The goal: among 12 films with (010) faces, find an ionisation energy of 5.5 eV. Within 0.1 eV is fine. The ionisation energy comes from HSE06@PBE, run in GPAW, candidate by candidate. The structures weren't relaxed with the same method. That was done beforehand with LDA. First, the band gap of each candidate. These come from earlier calculations.

```
candidate         crystal structure    film  band gap (eV)
AlGa4As5(010)                    Cm   4.0 Å           2.30
GeSnS2(010)                      Cm   7.7 Å           1.23
Zn2CdHg2Te5(010)                 Cm   6.6 Å           2.05
AlGa2In2As5(010)                 Cm   4.1 Å           2.26
SiGeSnN4(010)                P2_1/m   6.2 Å           1.81
K2PtS2(010)                    Immm  13.7 Å           1.71
SiGeN2O(010)                     Cc   8.4 Å           3.78
HfO2(010)                    P2_1/c  10.3 Å           3.23
LaYO3(010)                   P2_1/m   3.7 Å           4.54
Ga3AlN4(010)                     Cm   4.7 Å           2.76
Ga2InAs3(010)                  Imm2  18.3 Å           1.23
Ge5Te4S(010)                     Cm   4.1 Å           0.85
```

Earlier results on films with (010) faces tell us something. Band gaps and ionisation energies mostly rise together there. A larger band gap points to a higher ionisation energy. That guides the search. The first run is GeSnS2(010), and it gives 4.9 eV. Below target. Next is Zn2CdHg2Te5(010), whose band gap is larger, at 2.05 eV. We get 5.4 eV. That is close enough to 5.5 eV. We are done after two runs.